Screening films that contain chlorine for a specified ionisation energy

Target: an ionisation energy of 6.49 eV ± 0.06 eV. Candidates: 13 films that contain chlorine. Method: LDA, CP2K, one candidate per run. The crystal structures had been relaxed beforehand with PBEsol. For each candidate, the band gap is already available from previous calculations, as follows.

| candidate | crystal structure | film | band gap (eV) |
|---|---|---|---|
| Rb2TiCl6(111) | Fm-3m | 5.7 Å | 2.200 |
| Ag5Br2Cl3(100) | Immm | 7.8 Å | 0.787 |
| Al2Ga2AsP2Cl3(100) | – | 10 Å, As at the surface | 1.216 |
| NaAgCl2(110) | P4/mmm | 8.3 Å | 1.128 |
| CsHClF(010) | Ima2 | 10.3 Å | 4.667 |
| Cu2BrCl(010) | Pmc2_1 | 19.8 Å | 0.697 |
| Al2Ga2P2NCl3(100) | – | 10 Å, N at the surface | 2.010 |
| Si3SnCl(100) | – | 13 Å, H-capped, Cl at the surface | 0.780 |
| KTlCl2(10-10) | P-3m1 | 3.7 Å | 3.256 |
| K3Na2Cl5(010) | Immm | 9.1 Å | 4.776 |
| Al2Ga2SbP2Cl3(100) | – | 10 Å, Sb at the surface | 1.225 |
| RbCl(001) | rock salt | 16.3 Å | 4.531 |
| Ca2SbCl(11-20) | P3m1 | 11.4 Å | 1.101 |

For films that contain chlorine, previous results show that the ionisation energy is mostly higher where the band gap is larger. The next candidate is chosen with this in mind.

First to be calculated is RbCl(001), with 6.22 eV. Too low. Moving to a larger band gap, the search takes K3Na2Cl5(010), whose band gap is 4.776 eV, and obtains 6.52 eV. The result matches the target of 6.49 eV, so this crystal is the one looked for, found after two runs.